Among 15 crystals that contain barium, the task is to find a crystal whose band gap is 4.143 eV to within 0.200 eV. The band gap is calculated with HSE06@PBE, in GPAW, candidate by candidate. Each structure had first been relaxed with LDA. The mean atomic mass of each candidate is already known and is listed below.

| candidate | structure | mean atomic mass (u) |
|---|---|---|
| Ba2TaBiO6 | I4/m | 76.1 |
| BaCl2 | Pnma | 69.4 |
| Ba3SrTa2O9 | P-3m1 | 67.0 |
| Ba2ZrHfO6 | P4/mmm | 64.0 |
| BaCaZr2O6 | Amm2 | 45.6 |
| BaCdPF | P4/nmm | 74.9 |
| BaZr2PbO6 | P4/mmm | 62.3 |
| Ba4ZrHf3O12 | Im-3m | 68.4 |
| BaCdAsF | P4/nmm | 85.9 |
| BaO | rock salt | 76.7 |
| BaSrO2 | R-3m | 64.2 |
| Ba2TaBiO6 | Fm-3m | 76.1 |
| Ba4ZrSnO8 | C2/m | 63.4 |
| BaClF | half-Heusler | 63.9 |
| Ba2ZnMoO6 | Fm-3m | 53.2 |

Earlier results suggest that, within crystals that contain barium, the band gap is mostly smaller where the mean atomic mass is higher. This informs the next choice.

The first candidate is BaCdPF, with a band gap of 1.868 eV. Below target. Next is BaZr2PbO6, whose mean atomic mass is lower, at 62.3 u. It returns 4.855 eV. Drawing a straight line through the last two points gives a mean atomic mass of roughly 65.3 u. Nearest among the rest is BaSrO2 (64.2 u), yielding 4.003 eV. That matches the target of 4.143 eV within the tolerance, so this is the crystal looked for, found after three runs.